The task is to find, among 8 crystals with the zinc-blende structure, one with a lattice thermal conductivity at 300 K of 69.2 W/(m K), to within 4.0 W/(m K). Each candidate needs its own PET-MAD-S 1.6+D3(BJ) calculation in UPET. Earlier calculations give the Debye temperature for every candidate. We collect these values in the following table.

```
candidate	elastic Debye temperature (K)
InP	282.3
CdSe	177.4
SiC	1104.5
AlSb	268.4
AlP	546.4
AlAs	382.7
ZnO	381.4
CdTe	140.3
```

Among crystals with the zinc-blende structure, those with a higher Debye temperature mostly have a higher lattice thermal conductivity at 300 K in earlier results, and this guides our choice. The search begins with AlSb. The calculation yields a lattice thermal conductivity at 300 K of 42.6 W/(m K). Too low, so you choose InP, whose Debye temperature is higher at 282.3 K. The calculation gives 70.5 W/(m K). The value is close enough to 69.2 W/(m K), so this crystal is the answer.